The aim here is to find the pressure at which PbTiO3 (cubic perovskite) has a minimum direct gap of 1.84 eV, give or take 0.01 eV, using calculations with r2SCAN in GPAW 26.7.0. Any answer has to come from a short list, since runs are available at 0, 4, 8 and 12 GPa and nowhere in between.

Starting at 0 GPa, we obtain 1.93 eV. The search began at an extreme setting, and the result came out too high. That leaves settings on one side only. Trying 4 GPa next gives 1.90 eV. On a straight line through the last two points, the target falls at about 12.0 GPa. The closest setting we can use is 12 GPa, and it yields 1.84 eV. That is within the tolerance, so the search stops here.